Lattice parameter b of Al2GaSb2As (Imm2) and the pressure required for a given value

Which pressure gives Al2GaSb2As (Imm2) a lattice parameter b of 12.45 Å, to a tolerance of 0.02 Å? Runs with PBEsol in VASP settle the question. The settings open to calculation are restricted to 0, 1.5, 3, 4.5 and 6 GPa.

The initial run is made at 0 GPa and gives 12.72 Å. The search has so far produced a value that is too high. Because pressure usually shortens the lattice parameters, it proceeds to 3 GPa, where the result is 12.52 Å. A straight line through the last two runs reaches the target at about 4.0 GPa. The nearest available setting, 4.5 GPa, gives 12.44 Å. This falls within the tolerance of the target, so the search ends.